Share of Cd replaced by Zn needed for a chosen lattice parameter a in CdP2 (I4_122)

I want the share of Cd replaced by Zn at which the lattice parameter a of CdP2 (I4_122) reaches 7.3482 Å, within 0.0200 Å. I calculate it with PET-OMAD-S in UPET. I can only run the calculation at 0, 25, 50, 75 and 100 %.

At 25 % the result is 7.5733 Å. That is above the target. I cannot yet tell the direction, so I run 75 % as well. Result: 7.3348 Å. This result is within the tolerance, so no further runs are needed. An interpolation between runs puts 7.3482 Å at about 72.2 %.